In this example we search 14 crystals of space group Cm that contain sulfur for one with a band gap of 0.9 eV, within 0.1 eV. Each candidate's band gap is calculated in turn with PBE in GPAW. Note for beginners: the structures were not relaxed with the same method. That step was done beforehand with r2SCAN. We can make use of the mean atomic mass, which is known for every candidate and given in this table.

```
candidate  mean atomic mass (u)
Hg7Te5SeS                 153.8
Zn2CdHgS4                  71.5
ZnCd5Se5S                  87.9
Li2AsPS6                   31.2
Cd5SeS4                    76.9
Hg5SeS4                   121.0
Zn2SeS                     60.4
SnPb2Te2S                 136.7
Zn5SeS4                    53.4
MgZnS2                     38.5
Tl3AsSe2S                 125.4
Mg2SeS                     39.9
Hg2SeS                    128.1
Hg7Te5S2                  150.4
```

For crystals of space group Cm that contain sulfur, earlier results suggest that the band gap is mostly smaller where the mean atomic mass is higher. This is our guide in choosing the next candidate.

We begin with Mg2SeS, which gives a band gap of 2.9 eV. Since the value is too high, we look for a higher mean atomic mass. Hg2SeS has 128.1 u, and its result is 0.0 eV. Using a linear estimate from the last two results, the target should lie at a mean atomic mass of about 100.7 u. The nearest candidate left is ZnCd5Se5S, at 87.9 u, which gives 0.7 eV. The last two results define a straight line that reaches the target at a mean atomic mass of about 76.4 u. Cd5SeS4, with 76.9 u, is the closest of the remaining crystals, and it gives 0.9 eV. This is close enough, so this crystal is our answer after four runs.